### Searching over the isotropic strain for a chosen volume per atom of WSi2 (I4/mmm)

Using r2SCAN in the unnamed plane-wave code, I searched for the isotropic strain at which WSi2 (I4/mmm) has a volume per atom of 14.25 Å³, within 0.04 Å³. Keep in mind that calculations could only be done for -5.62, -0.86, 0, +1.31, +2.03, +2.24 and +4.34 %.

At −5.62 %, the first calculation comes out at 11.29 Å³. The value so far is too low. Since a stretched lattice has more volume per atom, the next setting to try is 0 %, which gave 13.42 Å³. Drawing a straight line through the last two points puts the target near +2.19 %. At +2.24 %, the closest setting available, the result is 14.35 Å³. Linearly, the last two runs point to about +2.00 %. I used +2.03 %, the nearest setting, and got 14.26 Å³. That matches 14.25 Å³ within tolerance, so the search is done.

The full list of runs, kept in the order they were carried out, is below.

| strain (%) | volume per atom (Å³) |
|---|---|
| −5.62 | 11.29 |
| 0 | 13.42 |
| 2.24 | 14.35 |
| 2.03 | 14.26 |